Biaxial strain in the (001) plane as a control on the volume per atom of ScN (rock salt)

We want the volume per atom of ScN (rock salt) at 11.602 Å³, within 0.020 Å³. Calculations with SevenNet-l3i5 in SevenNet 0.13.0 tell us which biaxial strain in the (001) plane achieves this. Runs are available at 0, +0.75, +1.5 and +2.25 % and at no other setting, so the answer must be one of these.

We start with 0 % and obtain 11.472 Å³.

So far the result is too low. We know that stretching a crystal usually gives it more volume. This points us to +0.75 %, and the run there gives 11.595 Å³.

This is within the tolerance, so the search stops here.